This section asks which of 10 crystals that contain molybdenum reaches a Drude plasma energy of 3.5 eV, to within 0.2 eV. Candidates are calculated one by one with r2SCAN in VASP 6.6.1.

For each candidate, the Fermi velocity is available from earlier calculations. The table that follows gives these values.

\begin{tabular}{lr}
\hline
candidate & mean Fermi velocity (×10⁵ m/s) \\
\hline
VMoC2 (R3m) & 3.5 \\
MoB2 (P6/mmm) & 6.7 \\
TiMoC (P3m1) & 2.0 \\
CuMo (P4/mmm) & 5.9 \\
Ru2Mo (I4/mmm) & 4.4 \\
WMoN2 (P3m1) & 3.7 \\
TaMoC2 (R3m) & 3.9 \\
CuRuMo2 (Cmmm) & 4.8 \\
Pt2Mo (I4/mmm) & 2.4 \\
AlMo3 (Immm) & 4.0 \\
\hline
\end{tabular}

Among crystals that contain molybdenum, a higher Fermi velocity mostly goes with a higher Drude plasma energy, as earlier results show. The search uses this to choose the next candidate.

Beginning with MoB2, the calculated Drude plasma energy is 8.4 eV. Since the result is too high, VMoC2 is chosen next for its lower Fermi velocity of 3.5 ×10⁵ m/s. It yields 4.7 eV. A straight line through the last two results puts the target at a Fermi velocity of about 2.5 ×10⁵ m/s. Of the crystals left, Pt2Mo comes nearest (2.4 ×10⁵ m/s) and gives 2.6 eV. The three runs did not yield a crystal that meets the target of 3.5 eV. On the basis of the results and the search rule, such a crystal would have a Fermi velocity between 2.4 ×10⁵ m/s and 3.5 ×10⁵ m/s. There is no remaining candidate in that range. The closest value obtained was 2.6 eV, for Pt2Mo.